Tuning the density of Sn4Se3S5 (Cm) through the biaxial strain in the (001) plane

At which biaxial strain in the (001) plane does the density of Sn4Se3S5 (Cm) reach 4.96 g/cm³, within 0.01 g/cm³? We answer this with a series of PBEsol calculations in VASP 6.6.1. Because the runs could be performed only at -2.4, -1.6, -0.8 and 0 %, the search for the wanted value is restricted to these settings.

The search opens with a run at -0.8 %, which gives 5.02 g/cm³.

The value so far was too high. Because stretching a crystal usually lowers its density, the next run used 0 %, which gave 4.96 g/cm³.

The result falls within the tolerance, which ends the search after two runs.